**Tuning the mean nearest-neighbour distance of TiAl3C3 (P6_3/mmc) by biaxial strain in the (0001) plane**

For TiAl3C3 (P6_3/mmc), the biaxial strain in the (0001) plane is adjusted until the mean nearest-neighbour distance comes to 2.052 Å, within 0.002 Å. The mean nearest-neighbour distance is calculated with PBE in VASP. Runs are available only at -2, -1, 0, +1 and +2 %.

The first run, at 0 %, gives 2.042 Å.

So far the result is too low. Because stretching a crystal usually moves its atoms apart, the search moved to +1 %. That run gave 2.051 Å.

The target of 2.052 Å is reached within the tolerance. The search ends here after two runs.